Which biaxial strain in the (001) plane gives Ni2PdPtGe4 (Pm) a mean nearest-neighbour distance of 2.434 Å? A deviation of up to 0.001 Å is accepted. The mean nearest-neighbour distance is calculated with PBE in CP2K 2026.2. Only -1, 0, +1 and +2 % are open to calculation.

At +1 %, the result is 2.440 Å. The result is too high, and stretching a crystal usually moves its atoms apart. So 0 % is the next setting. It yields 2.434 Å. The target is 2.434 Å, and this result lies within the tolerance. We stop here.